Goal: find the biaxial strain in the (110) plane at which the strain normal to the plane of Si5GeN8 (I-4) reaches -0.54 %, within 0.10 %. Calculations with r2SCAN in VASP 6.6.1. We can compute at -2, -1, +1 and +2 %, and at no setting in between.

Run 1: -1 %, result 0.54 %. Current result: too high. Because a crystal that is stretched in a plane usually gets thinner across it, +1 % is the setting to try next. The run gives -0.55 %. Close enough to the target of -0.54 %. Search finished. Interpolated setting for exactly -0.54 %: about +0.98 %.